**Searching sheets that contain silicon for a wanted density of states near the Fermi level**

Using VASP 6.6.1 with rev-vdW-DF2, I went through 10 sheets that contain silicon one at a time to find one with a density of states near the Fermi level of 0.686 states/eV per atom, within 0.010 states/eV per atom.

Here is the mean nearest-neighbour distance for each candidate, taken from earlier calculations.

```
candidate           form  mean nearest-neighbour distance (Å)
CdSiTe2Se   single layer                               2.7773
ZnSiS3      single layer                               2.3112
MnSiS3      single layer                               2.3213
Si3SnPbC3   single layer                               2.0620
ZnSiTe3     single layer                               2.7267
Si2SnC3         2 layers                               1.8370
Si2Pb3C3    single layer                               2.0482
Si4Ge2SnC3  single layer                               2.0363
Si4SnPbC4   single layer                               2.0281
CaSiTe3         2 layers                               2.9075
```

Guide for the choice: in earlier results for sheets that contain silicon, those with a larger mean nearest-neighbour distance mostly also have a higher density of states near the Fermi level. Si2SnC3 goes first and comes out at 0.235 states/eV per atom. The result is below the target, so the next candidate should have a larger mean nearest-neighbour distance. CaSiTe3 has 2.9075 Å and comes out at 0.684 states/eV per atom. So this crystal is the one, and no further candidates need checking.